# Determination of the pressure at which ZrSiSe4 (P-4m2) attains a prescribed lattice parameter a

It is asked at which pressure the lattice parameter a of ZrSiSe4 (P-4m2) reaches 4.4385 Å, within 0.0020 Å. The question is answered by calculations with PET-OMat-S in UPET. The settings open to calculation are restricted to 0, 1, 2 and 4 GPa.

The first run, at 1 GPa, gives 4.4315 Å. Because the current result is too low and pressure usually shortens the lattice parameters, the search proceeds to 0 GPa. The value found there is 4.4433 Å. Between 0 GPa and 1 GPa, which are adjacent among the available settings, the result passes through the target of 4.4385 Å. Neither setting, however, gives a value within the tolerance. The nearest value, 4.4433 Å, is found at 0 GPa, and a straight line between the two results meets the target at about 0.4 GPa.